Suppose a work function of 3.6 eV is required, within 0.1 eV. Which of 15 films with (110) faces provides it? We calculate candidates one at a time, using VASP with PBE.

The mean nearest-neighbour distance of each candidate is known from earlier calculations and is listed in the table below.

```
candidate	crystal structure	film	mean nearest-neighbour distance (Å)
Ta2W(110)	P4/mmm	4.6 Å	2.6627
InAuSn(110)	–	9 Å, In at the surface	2.8583
In2B5N7(110)	–	9 Å, In at the surface	1.6528
Al2PtRh(110)	P4/mmm	11.0 Å	2.5603
LiMg2Ag(110)	Heusler	7.1 Å	2.8466
TiRu(110)	CsCl type	8.7 Å	2.6004
LuInCu2(110)	Heusler	7.0 Å	2.7959
Al2Ni3Cu(110)	–	12 Å, Cu at the surface	2.4486
Cs2K(110)	–	11 Å, Cs at the surface	4.5392
Sr2AlAg3(110)	–	8 Å, Al at the surface	2.8506
TiWSi4(110)	F222	4.1 Å	2.5606
ZrTiSi4(110)	F222	8.6 Å	2.5426
Co2PdPt(110)	Pmmm	6.5 Å	2.5850
MnNi(110)	P4/mmm	10.4 Å	2.4844
ScAg(110)	CsCl type	12.2 Å	2.9135
```

Since earlier results for films with (110) faces show that a larger mean nearest-neighbour distance mostly comes with a smaller work function, the mean nearest-neighbour distance serves as a guide. To start, we take Al2PtRh(110), which gives 4.8 eV. To bring the result down, the search picks a crystal with a larger mean nearest-neighbour distance: ScAg(110) (2.9135 Å). It gives 3.6 eV. This is the crystal we were looking for, so the search ends.